**Search over biaxial strain in the (111) plane for a target strain normal to the plane in FeSi (P2_13)**

The question addressed here is what biaxial strain in the (111) plane gives FeSi (P2_13) a strain normal to the plane of −1.1 %, within 0.1 %. It is answered by a sequence of LDA calculations in VASP 6.6.1. Calculations are available only at the following settings: -2, -1, +1 and +2 %.

Starting at −1 %, the value obtained is 0.6 %. So far the result is too high. It is known that a crystal that is stretched in a plane usually gets thinner across it. The search therefore moves to +2 %, which yields −1.1 %. The result is within the tolerance, so no further run is needed. In total, two runs were made.